There are 13 crystals that contain titanium. We need one with a density of 10.7 g/cm³ within 0.3 g/cm³. Each candidate is run separately with PBE in VASP 6.6.1.

The search starts from the known mean atomic mass of each crystal, listed here.

| candidate | structure | mean atomic mass (u) |
|---|---|---|
| CaHfTiPbO6 | P-42c | 56.96 |
| Zr2TiVSi4 | Pmmm | 49.20 |
| TiMoN | R3m | 52.61 |
| TiGaNiCu | P4mm | 59.96 |
| Ti4Al2BiSb | Pmmm | 72.02 |
| Ti4Si3Ge | Cmmm | 43.54 |
| ZrTiSi2N4O2 | P1 | 28.33 |
| Ti2NbVSi8 | Pmm2 | 38.69 |
| HfTi | C2/m | 113.18 |
| Ca2ZrTiO6 | Pmm2 | 31.52 |
| Ti2CoAuP2 | Pmn2_1 | 68.93 |
| TiWN2 | P4/mmm | 64.93 |
| TiTaAg2 | P2/m | 111.14 |

Earlier results for crystals that contain titanium show that a higher mean atomic mass mostly goes with a higher density. This guides the choice. Start: Ti2CoAuP2, with a density of 8.0 g/cm³. Below target. Next candidate: TiTaAg2, whose mean atomic mass is higher at 111.14 u. Result: 10.5 g/cm³. This crystal fits the target 10.7 g/cm³. The search ends here, after two runs.